In-plane stress of MnNi3 (Cu3Au type) as a function of biaxial strain in the (110) plane

Calculations with LDA in VASP 6.6.1 are used to find the biaxial strain in the (110) plane at which MnNi3 (Cu3Au type) attains an in-plane stress of 3.24 GPa, to within 0.70 GPa. Runs can be carried out at -1.6, -0.8, +0.8 and +1.6 %, and at no other setting.

The search begins at -1.6 %, where the result is -7.44 GPa. The value obtained so far is too low. Since more stretching needs more tensile stress, the next run uses +0.8 %, which gives 3.52 GPa. The result therefore matches the target of 3.24 GPa within the tolerance, and no further runs are needed.